For NaMnBi (P4/nmm), a strain normal to the plane of -0.573 % is wanted, with a tolerance of 0.100 %. The biaxial strain in the (110) plane is changed from run to run, and the strain normal to the plane is calculated each time with PBE in GPAW 26.7.0. Calculations can be run only at the following settings: -1.5, -0.75, +0.75 and +1.5 %.

At -0.75 %, the first run gives 0.525 %. So far the result is too high. It is known that a crystal that is stretched in a plane usually gets thinner across it. Accordingly, +1.5 % is tried next, and -0.999 % is obtained.

A linear estimate from the last two runs puts the target at about +0.87 %. Since the nearest setting that can be used is +0.75 %, the next run is made there. It gives -0.505 %. The required accuracy has been reached, and the search is finished with three runs.

In the following table, the runs are shown in the sequence in which they were made.

```
strain (%)  normal strain (%)
-0.75                   0.525
1.5                    -0.999
0.75                   -0.505
```